**Locating the thickness of a film with (11-20) faces at which ThLuAl6 (P-6m2) reaches a set density of states near the Fermi level**

At which thickness of a film with (11-20) faces does the density of states near the Fermi level of ThLuAl6 (P-6m2) reach 0.49 states/eV per atom, within 0.02 states/eV per atom? We answer this with r2SCAN calculations in the unnamed plane-wave code. Calculations can be done at 6.3, 9.4, 12.6 and 15.7 Å only, which sets the resolution of the answer.

A first run at 15.7 Å yields 0.41 states/eV per atom.

Run one was made at the edge of the available settings. Its value was too low, which leaves settings on one side only. Setting 9.4 Å comes next and gives 0.49 states/eV per atom. At 9.4 Å the result, 0.49 states/eV per atom, is close enough to 0.49 states/eV per atom. That ends the search after two runs.